## How to tune the mean nearest-neighbour distance of GaIn5As6 (Cm) through the share of As replaced by Sb

Here we search for the share of As replaced by Sb that gives GaIn5As6 (Cm) a mean nearest-neighbour distance of 2.673 Å, to within 0.020 Å. The calculations are done with PBEsol, using VASP 6.6.1. Before we look for an answer, keep in mind that calculations can only be run at a fixed set of settings, namely 0, 16.7, 50, 83.3 and 100 %.

The first run, at 100 %, gives 2.765 Å.

With 83.3 %, the next run gives 2.720 Å. We chose this setting because the first run, made at one end of the range, gave a value that was too high, which leaves only the settings on one side.

A straight line through the last two runs reaches the target at about 66 %. The nearest setting available is 50 %, and it gives 2.636 Å.

The search stops here with no match. A straight line between the results for 50 % and 83.3 % reaches 2.673 Å at about 65 %, but those two neighbouring settings are the nearest we can use, and neither result is within the tolerance. The closer one is 50 %, at 2.636 Å.